Here is how I searched the 13 crystals that contain zirconium for one with a maximum zone-centre phonon frequency without LO shift of 627 cm⁻¹, to within 20 cm⁻¹. Each maximum zone-centre phonon frequency without LO shift was calculated separately with PET-MAD-S 1.6 in UPET 0.3.1.

The table below lists the mean nearest-neighbour distance of each candidate, taken from earlier calculations.

| candidate | mean nearest-neighbour distance (Å) |
|---|---|
| LiZrPb2 (P4/nmm) | 2.92 |
| ZrTaN2 (C2/m) | 2.22 |
| ZrHfC2 (P4/mmm) | 2.34 |
| ZrNiSn (half-Heusler) | 2.65 |
| Zr3W3Sb2 (R32) | 2.73 |
| ZrIrSi2 (Pmn2_1) | 2.55 |
| ZrHf (WC type) | 3.17 |
| ZrHfSi2S8 (P422) | 2.26 |
| Zr5SiN8 (I-4) | 1.95 |
| ZrWC2 (Pmm2) | 2.23 |
| ZrHfSiGe (Pmm2) | 2.72 |
| CaZrIn10Rh2 (Pmmm) | 2.86 |
| ZrTa4W3C8 (R3m) | 2.21 |

For crystals that contain zirconium, earlier results show the mean nearest-neighbour distance and maximum zone-centre phonon frequency without LO shift mostly move in opposite directions: where the mean nearest-neighbour distance is larger, the maximum zone-centre phonon frequency without LO shift is mostly lower. That guided the choice.

I started with Zr5SiN8, whose maximum zone-centre phonon frequency without LO shift came out at 792 cm⁻¹. To bring the value down, the next candidate needed a larger mean nearest-neighbour distance, so I took ZrTaN2 (2.22 Å), which gave 673 cm⁻¹. On a straight line through the previous two points the target falls at a mean nearest-neighbour distance of about 2.32 Å. Taking the nearest candidate left, ZrHfC2 (2.34 Å), gave 528 cm⁻¹. The last two results, joined by a straight line, point to a mean nearest-neighbour distance of about 2.26 Å. Among the remaining crystals ZrHfSi2S8 is closest, with 2.26 Å, and it gave 494 cm⁻¹. Contrary to the rule of thumb, ZrHfSi2S8 took the value further from the target, which shows that the mean nearest-neighbour distance does not decide everything. The search went on nonetheless. Since the result was below the target, I moved to ZrWC2, with a smaller mean nearest-neighbour distance of 2.23 Å, and got 641 cm⁻¹. That makes this crystal the one being looked for, and the search stops here.